To find the share of S replaced by Se that brings the mean nearest-neighbour distance of WMoS4 (single layer) to 2.412 Å (within 0.006 Å), I ran a series of PBEsol calculations with VASP 6.6.1. Only the following settings are available for the runs: 0, 25, 50, 75 and 100 %.

I started at 100 %, which gives 2.520 Å.

Too high on the first try, and that try was already at one end of the range. So the remaining candidates all lie on one side, and the next run uses 75 %, giving 2.458 Å.

Fitting a straight line to the last two runs suggests 56 %. The closest setting on offer is 50 %, and the result is 2.434 Å.

Drawing a straight line through the last two points puts the target near 27 %. The closest setting I can use is 25 %, and it gives 2.412 Å.

That is within the tolerance, so the search stops here.